### In5S5Cl (P2_1/m): determination of the biaxial strain in the (001) plane that yields a specified volume per atom

For In5S5Cl (P2_1/m), the biaxial strain in the (001) plane was sought at which the volume per atom equals 24.539 Å³ to within 0.020 Å³, using UPET 0.3.1 with PET-MAD-S 1.6. Runs can be carried out at 0, +0.75, +1.5 and +2.25 % and at no other settings.

The first setting tested was +2.25 %, giving 24.680 Å³.

Because stretching a crystal usually gives it more volume, a result that is too high indicates on which side the next setting lies. +1.5 % was therefore run, giving 24.552 Å³.

The required value of 24.539 Å³ is reproduced within the tolerance. No further settings were tried.